### Finding the biaxial strain in the (110) plane at which SrS (rock salt) reaches a target minimum direct gap

At what biaxial strain in the (110) plane is the minimum direct gap of SrS (rock salt) 2.799 eV, to within 0.005 eV? We find out with PBEsol calculations in GPAW. Runs are possible only at 0, +1.2, +2.4 and +3.6 %.

The first try uses +1.2 % and yields 2.769 eV. That is too low. One run does not show which way to go, so a second run follows at +2.4 %. It gives 2.733 eV.

A straight line through the last two runs reaches the target near +0.2 %. The nearest available setting is 0 %, which gives 2.801 eV. That is within the tolerance. The search ends after three runs.

The table below lists all runs in the order in which they were made.

| strain (%) | minimum direct gap (eV) |
|---|---|
| 1.2 | 2.769 |
| 2.4 | 2.733 |
| 0 | 2.801 |